The task is to find the pressure at which YTaO4 (P-4m2) has a lattice parameter c of 5.381 Å, allowing a deviation of 0.006 Å. To do so, we perform calculations with r2SCAN+SOC in the unnamed code. Only the settings 0, 3, 6 and 9 GPa are available for the calculations.

We begin at 3 GPa and obtain 5.341 Å. Our result is too low, and we use what is known to decide the next step. As pressure usually shortens the lattice parameters, the appropriate setting is 0 GPa. With it we obtain 5.384 Å. This lies within the tolerance, and we stop the search at this point. Interpolating between the calculated points, we expect exactly 5.381 Å at about 0.21 GPa.